Calculations with PET-MAD-S 1.6, carried out in UPET 0.3.1, were used to determine the pressure at which the lattice parameter a of MgZn4S5 (R3m) equals 3.675 Å within 0.020 Å. Calculations are available only at the following settings: 0, 4, 8 and 16 GPa.

At 16 GPa, the initial calculation yields 3.643 Å. As pressure usually shortens the lattice parameters, and the value obtained so far was too low, the search continued with 4 GPa. The result was 3.780 Å. Since the target falls between the values at 4 GPa and 16 GPa, 8 GPa is chosen next, yielding 3.727 Å. Between the adjacent settings 8 GPa and 16 GPa the result passes 3.675 Å, but neither setting gives a value within the tolerance. The best available is 16 GPa, which gives 3.643 Å. Interpolating linearly between the two suggests that the target would be reached near 13.0 GPa.